The aim is to find the biaxial strain in the (11-20) plane at which SiC (P6_3mc) has a lattice thermal conductivity at 300 K of 332.28 W/(m K), to within 5.00 W/(m K). Calculations use PBEsol in VASP. The available settings are 0, +0.8, +1.6 and +2.4 %. No other settings can be run.

At +1.6 %, the first run gives 297.37 W/(m K).

The value is too low, and the direction is not yet known. A run at 0 % gives 363.27 W/(m K).

A straight line through the last two runs reaches the target at about +0.75 %. The nearest available setting is +0.8 %. It gives 332.17 W/(m K).

The target is met within the tolerance, and the search is complete.